### Choosing among films with (010) faces by ionisation energy

We have 13 films with (010) faces. We look for one with an ionisation energy of 8.238 eV, within 0.100 eV. Each candidate is calculated separately with HSE06, using the unnamed plane-wave code. The crystal structures were relaxed beforehand with PBE. The table lists the band gap for each candidate. These values come from earlier calculations.

```json
[
  {"candidate": "CoAuSe2C2(010)", "crystal structure": "Pc", "film": "5.6 Å", "band gap (eV)": 0.95},
  {"candidate": "GaIn3N4(010)", "crystal structure": "Cm", "film": "8.7 Å", "band gap (eV)": 1.39},
  {"candidate": "Mg3Zn4Cd2O9(010)", "crystal structure": "–", "film": "15 Å, Cd at the surface", "band gap (eV)": 2.27},
  {"candidate": "HfSnO4(010)", "crystal structure": "Cmmm", "film": "10.4 Å", "band gap (eV)": 2.87},
  {"candidate": "Ag4GeCS6(010)", "crystal structure": "Cm", "film": "17.7 Å", "band gap (eV)": 1.62},
  {"candidate": "Lu2YN3(010)", "crystal structure": "Immm", "film": "9.6 Å", "band gap (eV)": 1.13},
  {"candidate": "MgWO4(010)", "crystal structure": "P2/c", "film": "5.8 Å", "band gap (eV)": 5.42},
  {"candidate": "SiGe(010)", "crystal structure": "Amm2", "film": "9.9 Å, H-capped", "band gap (eV)": 1.67},
  {"candidate": "TiZnO3(010)", "crystal structure": "Pna2_1", "film": "10.2 Å", "band gap (eV)": 4.24},
  {"candidate": "Mg2ZnO3(010)", "crystal structure": "Immm", "film": "4.3 Å", "band gap (eV)": 3.75},
  {"candidate": "GaIn4As5(010)", "crystal structure": "Imm2", "film": "10.8 Å", "band gap (eV)": 1.18},
  {"candidate": "TiO2(010)", "crystal structure": "Pbca", "film": "13.9 Å", "band gap (eV)": 3.79},
  {"candidate": "Sc2TaNbO8(010)", "crystal structure": "Cmmm", "film": "10.4 Å", "band gap (eV)": 3.44}
]
```

To choose, we look at earlier results for films with (010) faces. There, a higher ionisation energy mostly goes with a larger band gap.

Start with Mg3Zn4Cd2O9(010). Its ionisation energy is 6.025 eV. The value is below the target. The next candidate should have a larger band gap. We take TiZnO3(010), whose band gap is 4.24 eV. The result is 7.734 eV. The result lies below the target. So we turn to MgWO4(010), which has a larger band gap of 5.42 eV. Its value is 8.295 eV. So this is the crystal we wanted. The search took three runs.